Which of 13 sheets that contain molybdenum has an in-plane Young's modulus of 85.69 N/m, within 2.00 N/m? The candidates are calculated one by one with PET-OMat-S in UPET 0.3.1. For each candidate, the mean nearest-neighbour distance has been obtained in earlier calculations. These values are as follows.

```
candidate	mean nearest-neighbour distance (Å)
Mo2Te2SeS	2.546
WMoS4	2.414
Mo4Te4Se3S	2.567
WMoTe4	2.755
MoTe2	2.734
MoSe2	2.542
Mo4Te4SeS3	2.538
WMoSe4	2.544
Mo3Se2S4	2.439
Mo2TeSe3	2.573
MoS2	2.411
WMoSeS3	2.432
ZrW2MoSe8	2.571
```

For sheets that contain molybdenum, earlier results indicate that the in-plane Young's modulus is mostly lower where the mean nearest-neighbour distance is larger. The choice of the next candidate follows this.

The search begins with MoS2, which gives 115.88 N/m. With the value too high, Mo2TeSe3 is chosen next for its larger mean nearest-neighbour distance of 2.573 Å. Its result is 85.71 N/m. The search is complete, since this crystal meets the target, 85.69 N/m.